Matching a required band gap within a set of crystals that contain lutetium

Using VASP at the HSE06 level, I search 9 crystals that contain lutetium for a band gap of 2.8 eV, with a tolerance of 0.2 eV, calculating one candidate at a time. Before these calculations, I relaxed the crystal structures with a different method, r2SCAN.

I use the known mean atomic mass of the candidates, given below, to guide the search.

| candidate | structure | mean atomic mass (u) |
|---|---|---|
| LuN | rock salt | 94.5 |
| LaLuO3 | R-3c | 72.4 |
| LuYTa2O8 | P2 | 62.8 |
| La4LuSc3O12 | P-1 | 52.9 |
| LuScSiGeO7 | P1 | 39.3 |
| LuAl2CNO | R-3m | 45.2 |
| Lu2BeP2S | P-6m2 | 75.5 |
| Lu2YScO6 | R3 | 58.0 |
| LuScAs2O8 | I-4m2 | 41.5 |

For crystals that contain lutetium, earlier results indicate that the band gap is mostly smaller where the mean atomic mass is higher. This guides my choice.

For the first candidate, La4LuSc3O12, the calculation gives 5.9 eV.

Since the value is too high, the next candidate should have a higher mean atomic mass. I take LaLuO3 (72.4 u), which yields 5.7 eV.

The result exceeds the target. I therefore choose LuN, whose mean atomic mass is higher at 94.5 u, and obtain 0.9 eV.

The result falls short of the target. I therefore choose Lu2BeP2S, whose mean atomic mass is lower at 75.5 u, and obtain 1.6 eV.

I conclude the search after four runs without finding the wanted crystal. The search rule, together with the computed values, places the required mean atomic mass between 72.4 u and 75.5 u, and none of the candidates not yet tried lies there. Of all results, the value for Lu2BeP2S, 1.6 eV, came closest.